Which biaxial strain in the (0001) plane gives Hf2Be2AlSb (P-6m2) the volume per atom we want?

We want to know at which biaxial strain in the (0001) plane the volume per atom of Hf2Be2AlSb (P-6m2) comes to 15.423 Å³, allowing 0.030 Å³ either way. LDA calculations in VASP 6.6.1 will tell us. In this exercise, calculations are limited to -1.6, -0.8, 0, +0.8 and +1.6 %.

At 0 %, the first calculation gives 15.724 Å³. We move to -0.8 %, since the value so far is too high and stretching a crystal usually gives it more volume. This run gives 15.588 Å³. A straight line through the last two runs reaches the target at about -1.77 %. The nearest available setting is -1.6 %, which gives 15.443 Å³. The result is within the tolerance, and the search is finished after three runs.